Using VASP 6.6.1 with r2SCAN, we calculate the effective hole mass of 10 crystals of space group P2_1 one at a time, until one reaches 0.304 mₑ within 0.060 mₑ.

Below, each candidate is listed with its minimum direct gap from earlier calculations.

```
candidate    minimum direct gap (eV)
WTeO6                            2.2
Si2PN3                           2.7
Ge4SnC                           0.7
VPb2Se2ClO8                      1.6
Ge2PN3                           1.8
LiAgGeS3                         2.2
NaAgGeS3                         1.9
YNbO4                            3.4
ZnCd3Se4                         1.2
SiGeAs2O                         1.4
```

For crystals of space group P2_1, earlier results mostly pair a larger minimum direct gap with a larger effective hole mass. Candidates are picked with this in mind.

The first candidate is LiAgGeS3, with an effective hole mass of 1.675 mₑ. Too high. Moving to a smaller minimum direct gap, we try ZnCd3Se4 (1.2 eV) and get 0.279 mₑ. With this result, the crystal that was looked for is found after two runs.